This memo tracks a search: for Zr2NbAlO8 (I-4), what strain along [001] under uniaxial stress brings the volume per atom to 10.54 Å³ within 0.01 Å³? Each run uses r2SCAN in VASP. We can run the calculations at -3, -2, -1 and 0 % and at no other settings.

Our first run is at 0 %. It comes out at 10.66 Å³. So far the result is too high. We know that stretching a crystal usually gives it more volume, so that points to −2 % as the next setting. It gives 10.53 Å³. That result is within the tolerance, which wraps up the search after two runs. An interpolation between the runs gives about −1.85 % as the setting for exactly 10.54 Å³.